**Searching among crystals of 5 elements for a target effective hole mass**

Calculations with PBEsol in VASP 6.6.1 are used to identify which of 17 crystals of 5 elements has an effective hole mass of 0.854 mₑ, to within 0.090 mₑ. They are done one candidate at a time. Values of the band gap from earlier calculations are available for all candidates and are listed below.

| candidate | band gap (eV) |
|---|---|
| Cs2InAgCl2F4 (I4/mmm) | 2.0 |
| CsRbAgBiCl6 (F-43m) | 1.6 |
| Mg2Ag4Ge2Te5S3 (P1) | 0.4 |
| Sc2Zn2GaInO8 (Cm) | 1.7 |
| Sc2GaInSi4O14 (C2) | 3.9 |
| Zr2TiSnPb4O12 (I4mm) | 2.3 |
| Mg2ZnCdSe2S2 (Cmm2) | 1.8 |
| Cd4Si3GeAs4P4 (P1) | 0.9 |
| Zn4AsPH2O10 (P1) | 2.8 |
| Mg2ZnAl3Sb3Te3 (Cm) | 1.4 |
| Sc2AlGa3P3N3 (Cm) | 1.3 |
| MgZnSi2Sb2As2 (C2) | 0.4 |
| Ge2Sn2TeSeS2 (P1) | 0.3 |
| Mg2ZnAl2Si3N8 (Pm) | 2.1 |
| AlGaIn4As2P4 (C222) | 0.6 |
| TiFePbBiO6 (Imm2) | 0.5 |
| LiLu4CuAg2S8 (Cm) | 1.8 |

Among crystals of 5 elements, a larger band gap has mostly been found together with a larger effective hole mass in earlier results. The search makes use of this.

The first candidate is Zn4AsPH2O10, and its effective hole mass comes out as 2.857 mₑ.

The result exceeds the target. The next candidate therefore has a smaller band gap: TiFePbBiO6 (0.5 eV), which gives 1.986 mₑ.

Too high. We move to a smaller band gap and take Ge2Sn2TeSeS2, whose band gap is 0.3 eV. The result is 0.808 mₑ.

Since this is within the tolerance, this crystal is the one that was looked for.